The aim was to find the biaxial strain in its plane for which the band gap of InSe (single layer) equals 0.904 eV to within 0.040 eV. To this end, vdW-DF-C09 calculations were run with SIESTA 5.4.2. Only the settings 0, +1.2, +2.4 and +4.8 % can be used for the runs.

The search was started at 0 %. The result was 1.733 eV. A value above the target was obtained in the first run, which used a setting at one end of the range. The search is therefore continued on the one remaining side, with +2.4 %. The result is 1.308 eV. The last two results, joined by a straight line, place the target at about +4.7 %. At +4.8 %, the nearest setting available, 0.915 eV was obtained. The tolerance is met, and the search is concluded with three runs in total.

The runs are summarized below in chronological order.

| strain (%) | band gap (eV) |
|---|---|
| 0 | 1.733 |
| 2.4 | 1.308 |
| 4.8 | 0.915 |